## The Young's modulus of Y4ZrHfO10 (Amm2) as a function of share of Y replaced by Sc

We want to find the share of Y replaced by Sc at which Y4ZrHfO10 (Amm2) has a Young's modulus of 139.01 GPa, to within 1.00 GPa. The calculations use SevenNet-0 in SevenNet 0.13.0. Calculations can be done at 25, 50, 75 and 100 % and at no other settings.

The first run, at 100 %, gives 154.85 GPa. We started at the edge of the range and landed too high. From here the search can only go one way, so we try 50 %. This gives 138.33 GPa. That is within the tolerance, so the search ends here after two runs.